### Searching over share of Se replaced by Te for a target band gap in SrSe (rock salt)

Our question: at what share of Se replaced by Te does the band gap of SrSe (rock salt) reach 2.02 eV, within 0.02 eV? We answer it with PBEsol calculations in VASP 6.6.1. We can only run the calculation at a fixed set of settings. These are 0, 25, 50, 75 and 100 %.

We start at 50 %. The result is 1.71 eV. Too low. We need a second point to see which way the value moves. At 0 % it is 2.02 eV. The result lies within the tolerance. The search is over after two runs.